The task is to find a crystal among 11 crystals of space group Pmm2 whose band gap is 2.653 eV. A deviation of 0.100 eV is allowed. We calculate one candidate after another with r2SCAN in the unnamed plane-wave code. We start from known values. The table shows the formation energy of each candidate, taken from earlier calculations.

| candidate | formation energy (eV/atom) |
|---|---|
| HfTi2VSi4 | -0.44 |
| ZrHf2TiO8 | -3.57 |
| InCuSeS | -0.60 |
| MgZn2Se3 | -1.04 |
| Ba2SrZr3O9 | -3.58 |
| Al2SbAs | -0.42 |
| NbV5CoRh | -0.20 |
| Ti2TaCo6Pt3 | -0.36 |
| B2SbAs | 0.17 |
| Ga2SbAs | -0.31 |
| InAu6Sb | -0.02 |

Earlier data on crystals of space group Pmm2 help here. In these, the band gap is mostly smaller where the formation energy is higher. This tells us which candidate to try.

1. We begin with Ga2SbAs, which gives 0.350 eV.
2. We are below the target. Next is ZrHf2TiO8, with a lower formation energy of -3.57 eV/atom. Its result is 2.713 eV.

The result is close enough to the target. This crystal is the answer.